The task is to identify which of 13 crystals of four elements reaches a formation energy of 0.2460 eV/atom within 0.0600 eV/atom. Calculations with PBE in VASP 6.6.1 treat one candidate at a time. Earlier calculations provide the mean nearest-neighbour distance for all candidates. These values are collected below.

```
candidate    structure  mean nearest-neighbour distance (Å)
ZnGaS2Cl          P2/m                                 2.41
Zr2Mo2Si3Ge         Pm                                 2.60
Al4W4BiSb3        Imm2                                 2.79
Ti2NiRuSi2      P2_1/m                                 2.44
Li16Sb2N8O         R-3                                 2.02
GaInAsP             C2                                 2.48
Ni2PtIrSi4          Pm                                 2.36
Hf4W2BN          P-3m1                                 2.47
Cs2HgPbBr6      P4/mmm                                 3.09
IrMoTe2Se2        P2/m                                 2.60
AlGa5As2P4        P3m1                                 2.37
Zr2HfGeO8        I-42m                                 1.96
TiSiN2O             Cm                                 1.73
```

The choice of candidates is guided by earlier results for crystals of four elements, in which a larger mean nearest-neighbour distance mostly coincides with a higher formation energy.

The search starts with Zr2HfGeO8, whose formation energy comes out as -3.0282 eV/atom.

To raise the value, the next candidate is Al4W4BiSb3, with a larger mean nearest-neighbour distance of 2.79 Å. Its result is 0.2130 eV/atom.

The crystal therefore meets the requirement, and no further candidate is examined.